Screening crystals of space group C2/m by effective hole mass

Goal: find, among 15 crystals of space group C2/m, a crystal whose effective hole mass is within 0.080 mₑ of 0.704 mₑ. The effective hole mass of each candidate is calculated separately with PBE in GPAW 26.7.0.

Values of band gap from earlier calculations are available for all candidates and are shown in the following table.

| candidate | band gap (eV) |
|---|---|
| Na4CuAuP2 | 0.5 |
| MnCdS2 | 0.6 |
| Sn3Pb4Te7 | 0.4 |
| HgSiO3 | 0.5 |
| LaYCu2O4 | 2.6 |
| MoPb2O5 | 2.9 |
| Pb6Se5O | 0.3 |
| K4NaCl5 | 5.0 |
| BiSbTe2S | 0.4 |
| LiAg3I4 | 1.2 |
| Na2In2S3 | 1.4 |
| Sr2NbInN4 | 0.5 |
| NaAg4Br5 | 1.1 |
| Na2MgSnSe4 | 0.3 |
| K4AgAuBi2 | 0.8 |

Earlier results show a trend for crystals of space group C2/m. Those whose band gap is larger mostly have a larger effective hole mass, and this guides the selection.

First, MnCdS2 is calculated. Its effective hole mass is 0.502 mₑ.

Too low. Next is NaAg4Br5, whose band gap is larger at 1.1 eV. Result: 0.751 mₑ.

This crystal fits the requirement within the tolerance, which completes the search after two runs.